# Dependence of the mean nearest-neighbour distance of ZrCo2Si2 (I4/mmm) on thickness of a film with (100) faces

Calculations with PBEsol in GPAW 26.7.0 are used to find the thickness of a film with (100) faces at which the mean nearest-neighbour distance of ZrCo2Si2 (I4/mmm) is 2.334 Å, within 0.001 Å. Calculations can be carried out only at 3.7, 5.6, 7.4 and 9.3 Å.

The search begins at 3.7 Å, where the value is 2.309 Å. The search began at an extreme of the available settings. The value obtained there was too low, which leaves only settings on one side. Of these, 5.6 Å is taken next and gives 2.321 Å. The last step was in the correct direction but too small. A further step to 9.3 Å yields 2.335 Å. Since this is within the tolerance, the search terminates here, having required three runs.